A mean nearest-neighbour distance of 2.80 Å, within 0.02 Å, is sought among 10 crystals that contain manganese. For this purpose, the candidates are calculated individually with VASP 6.6.1 at the r2SCAN level. Known values of the mean atomic mass are collected for every candidate in the table below.

```
candidate                  mean atomic mass (u)
MnCr3Co4Ge4 (C2/m)                        61.43
MnCo3 (Cu3Au type)                        57.93
RbMnH3 (cubic perovskite)                 28.69
CaMnSbF (P4/nmm)                          58.94
MnSb (NiAs type)                          88.35
SrMnAgAs2 (I-4m2)                         80.05
Mn8Co4SiGe3 (P-43m)                       57.58
Mg2Mn3O8 (C2/m)                           26.26
MnPd (P4/mmm)                             80.68
MnGaPd2 (Heusler)                         84.38
```

Candidates were chosen with reference to earlier results for crystals that contain manganese, which show that a higher mean atomic mass mostly goes with a larger mean nearest-neighbour distance.

Starting with Mn8Co4SiGe3, a value of 2.54 Å is obtained. Since the value is too low, the search moves to a higher mean atomic mass. For SrMnAgAs2, with 80.05 u, 2.77 Å is obtained. Assuming a linear relation between the last two points, the target corresponds to a mean atomic mass of roughly 82.98 u. Among the candidates left, MnGaPd2 is closest at 84.38 u, and it yields 2.67 Å. The result for MnGaPd2 moved away from the target, contrary to the rule of thumb, so the mean atomic mass alone does not determine the outcome. The search is continued. A crystal with a higher mean atomic mass is required because the result lies below the target. MnSb, with a mean atomic mass of 88.35 u, is calculated next and gives 2.80 Å. This is within the tolerance of the target, 2.80 Å, and this crystal is therefore identified as the one sought. The search ended after four runs.